### Finding the pressure that gives Ti2MoN3 (I4/mmm) a chosen volume per atom

We want the volume per atom of Ti2MoN3 (I4/mmm) to come to 9.423 Å³, within 0.030 Å³, and ask which pressure achieves this. The answer comes from PET-MAD-S 1.6 calculations in UPET. Only the settings 0, 4, 8, 12 and 16 GPa are open to calculation, and no values in between can be tried.

The search opens with a run at 0 GPa, which gives 9.685 Å³. So far the value is too high. Physics gives a clear hint here: pressure lowers the volume per atom. Following that hint, we move to 4 GPa and obtain 9.547 Å³.

By a straight-line estimate from the two latest runs, we need about 7.6 GPa. The closest setting is 8 GPa, which gives 9.419 Å³. That is close enough to the target of 9.423 Å³, so we stop.